Target: a longitudinal speed of sound of 7.102 km/s, give or take 0.200 km/s. Candidates: 12 crystals that contain silicon. Method: GFN1-xTB in tblite, one crystal per run. Each candidate with its mean atomic mass, which we already have:

| candidate | mean atomic mass (u) |
|---|---|
| Co3PtSi4 (Pm) | 61 |
| SiGe3Sn2 (P3m1) | 81 |
| SiGe7 (P3m1) | 67 |
| Si3Ge3SnC (P3m1) | 54 |
| Si4Ge5Sn (Imm2) | 59 |
| Si3Ge2PbC6 (P31m) | 42 |
| Si2Ge3Sn (P3m1) | 65 |
| SiGe3 (Cm) | 61 |
| TiSi4C5 (R3m) | 22 |
| TiSi4GeN8 (F-43m) | 25 |
| SiGe6Sn5 (P31m) | 88 |
| Si5Ge5Sn2 (Cm) | 62 |

Among crystals that contain silicon, a higher mean atomic mass has mostly gone with a lower longitudinal speed of sound in earlier results, so the search uses that. First candidate: SiGe7. Its longitudinal speed of sound comes out at 4.971 km/s. Too low, so we go to a lower mean atomic mass: Si3Ge3SnC (54 u), which gives 5.448 km/s. The result is below the target, so we move to a lower mean atomic mass. TiSi4GeN8 has 25 u and gives 9.227 km/s. Join the last two results with a straight line and the target falls at a mean atomic mass near 41 u. We take Si3Ge2PbC6, with 42 u, and get 7.480 km/s. So this is where the search stops. Going by the results so far and the rule we used to pick candidates, the crystal we want should have a mean atomic mass between 42 u and 54 u. None of the untried candidates falls in that range. The closest we got was Si3Ge2PbC6's, at 7.480 km/s.